Search across crystals of space group I-4m2 for a given density

This workflow searches 8 crystals of space group I-4m2 for a density of 6.107 g/cm³, accepting results within 0.100 g/cm³. Each candidate is calculated in turn with HSE06 in the unnamed code.

The candidates, with their known values of mean atomic mass, are as follows.

| candidate | mean atomic mass (u) |
|---|---|
| LuScV2O8 | 37.5 |
| LuScTa2O8 | 59.2 |
| LuScNb2O8 | 44.5 |
| In2CuBiSe2 | 110.0 |
| Zr2SiGeO8 | 34.3 |
| Mg5Te4S | 66.4 |
| Al2CuAsS2 | 42.8 |
| BaMgIn3 | 101.2 |

The choice of candidate is guided by earlier results for crystals of space group I-4m2: in these, the mean atomic mass and density mostly rise together, so a higher mean atomic mass points to a higher density.

First, Al2CuAsS2 is calculated, giving 3.544 g/cm³.

The last result is short of the target, so the search moves to BaMgIn3, which has a higher mean atomic mass (101.2 u). It returns 5.678 g/cm³.

Since the value is too low, In2CuBiSe2 is tried next because of its higher mean atomic mass of 110.0 u. Its result is 6.296 g/cm³.

The search ends here without a match. On the basis of the results so far and the rule guiding the search, the wanted crystal should have a mean atomic mass between 101.2 u and 110.0 u, but none of the candidates not yet calculated falls in that range. The closest result was that of In2CuBiSe2, at 6.296 g/cm³.